Searching among crystals of space group Imma for a target formation energy

I searched 11 crystals of space group Imma for one with a formation energy of −1.4384 eV/atom, allowing 0.1000 eV/atom either way. The formation energy of each candidate came from a separate LDA calculation in SIESTA 5.4.2. We already have the mean nearest-neighbour distance of each candidate from previous calculations. They are:

| candidate | mean nearest-neighbour distance (Å) |
|---|---|
| Ge4C | 2.259 |
| TiSnTe4 | 2.789 |
| TiSnS4 | 2.444 |
| BiSbBr2O2 | 2.536 |
| AlInCdO4 | 1.991 |
| InCuSnO4 | 2.063 |
| TiVW | 2.654 |
| SrSnO3 | 2.138 |
| TiSnSe4 | 2.581 |
| AlCuW | 2.509 |
| AlCuAg | 2.544 |

A helpful pattern from earlier work on crystals of space group Imma is that those with a larger mean nearest-neighbour distance mostly have a higher formation energy. We can use that to decide which candidate to try.

Starting with TiSnS4, the calculated formation energy is −1.0034 eV/atom.

The value is too high. Going to a smaller mean nearest-neighbour distance leads to Ge4C at 2.259 Å, which gives 0.6500 eV/atom.

The rule of thumb did not hold for Ge4C, whose value moved away from the target. The mean nearest-neighbour distance is only part of the picture, and the search goes on. Since the value exceeds the target, the search moves to InCuSnO4, whose mean nearest-neighbour distance of 2.063 Å is smaller. Its result is −1.4542 eV/atom.

This crystal is the answer, since its result is within the tolerance of the target.